### The biaxial strain in the (001) plane that gives EuAl3Ga (I-4m2) a chosen volume per atom

The task is to find a biaxial strain in the (001) plane for EuAl3Ga (I-4m2). At that biaxial strain in the (001) plane, the volume per atom should be 20.998 Å³, within 0.050 Å³. Calculations with SevenNet-l3i5 in SevenNet answer this. The settings at which a calculation may be performed are restricted to -2, -1, 0, +1 and +2 %.

The first result is 21.695 Å³. It comes from the run at +1 %. So far the result was too high. It is known that stretching a crystal usually gives it more volume. That pointed to 0 % as the next setting. The run gave 21.461 Å³. A straight line through the last two runs reaches the target at about -2.0 %. The nearest available setting is -2 %. It gives 20.998 Å³. The target is met within the tolerance. That ends the search after three runs.